**Finding the pressure that gives HfSiC2 (P3m1) the wanted volume per atom**

So, for HfSiC2 (P3m1), we're looking for the pressure where the volume per atom comes out at 12.651 Å³, within 0.020 Å³. Each run is an AM05 calculation in ABINIT. Our options for the calculation are 0, 2, 4 and 6 GPa. Any answer has to be one of these.

The first run, at 0 GPa, gives 12.943 Å³. So far the result is too high. We know that pressure lowers the volume per atom. That points us to 2 GPa, which comes out at 12.795 Å³. A linear estimate from the last two runs points to about 3.9 GPa. Taking the nearest available setting, 4 GPa, we get 12.656 Å³. That is within the tolerance, so we stop.